### Matching a Debye temperature within crystals that contain tellurium

The goal is to find, among 17 crystals that contain tellurium, one with a Debye temperature of 229 K ± 5 K. Each candidate is calculated with PET-OMat-S in UPET 0.3.1. Known values of the mean atomic mass for the candidates:

```
candidate           mean atomic mass (u)
In2Te5 (I4/m)                     123.95
Mg2Cd3TeSe4 (Cm)                   82.93
La2TeS2 (P-3m1)                    93.91
MgMn3Te4 (P-43m)                   87.44
AlTe (rock salt)                   77.29
Al2TeS2 (I4_1md)                   49.14
MnCoTe2 (P-3m1)                    92.27
ZnCd2Te2Se (Imm2)                 104.06
Cd6Te3SeS2 (Cm)                   100.03
Cd2Hg2Te3Se (P3m1)                135.97
In2GeTe (I-42d)                   107.47
Al2TeSe2 (P1)                      67.90
Ru2Sb2TeS (P2_1)                  100.89
Cr2Te3 (R-3)                       97.36
SrCaTe2 (P4/mmm)                   95.72
Zn4TeSeS2 (P3m1)                   66.53
MgCd3Te2Se2 (P3m1)                 96.83
```

Earlier results for crystals that contain tellurium show that those with a higher mean atomic mass mostly have a lower Debye temperature. This guides the choice of the next candidate.

The search begins with Cd2Hg2Te3Se, whose Debye temperature is 145 K. Below the target, so the search turns to a lower mean atomic mass. ZnCd2Te2Se, at 104.06 u, yields 185 K. A straight line through the last two results puts the target at a mean atomic mass of about 68.96 u. Of the remaining candidates, Al2TeSe2 comes nearest (67.90 u) and gives 226 K. This is within tolerance: Al2TeSe2 gives 226 K for a target of 229 K, after three runs.